Question: what biaxial strain in the (0001) plane gives WS2 (P6_3/mmc) a band gap of 0.797 eV, within 0.004 eV? Runs at several settings with LDA in Quantum ESPRESSO answer it. Possible runs are restricted to the settings -2, -1, 0, +1 and +2 %.

The first run, at -2 %, gives 0.884 eV. Next run: -1 %, which gives 0.856 eV. It was chosen because the first run used a setting at one end of the range and gave too high a value, so all remaining candidates lie on one side. The linear estimate from the last two runs is about +1.1 %. The nearest setting that can be used is +1 %. It gives 0.811 eV. A linear estimate through the two latest runs points to about +1.6 %. Taking the nearest setting, +2 %, we obtain 0.797 eV. With this, the target 0.797 eV is met within the tolerance. The search is complete.